### Maximum atomic spin moment of MnFePdPt (Pmmm) as a function of pressure: locating a target value

This section determines, by PBEsol calculations in GPAW 26.7.0, the pressure that brings the maximum atomic spin moment of MnFePdPt (Pmmm) to 3.169 μB with a tolerance of 0.007 μB. It should be borne in mind that the workflow permits runs at 0, 2.5, 5 and 10 GPa alone.

At 0 GPa, the starting point, the result is 3.312 μB. The first run was made at one end of the range of settings, and its value came out too high. Only settings on one side of it therefore remain, so 2.5 GPa was run next, giving 3.275 μB. A straight line through the last two runs reaches the target at about 9.7 GPa. The nearest available setting is 10 GPa, which gives 3.173 μB. The target is reached to within tolerance, and the search ends.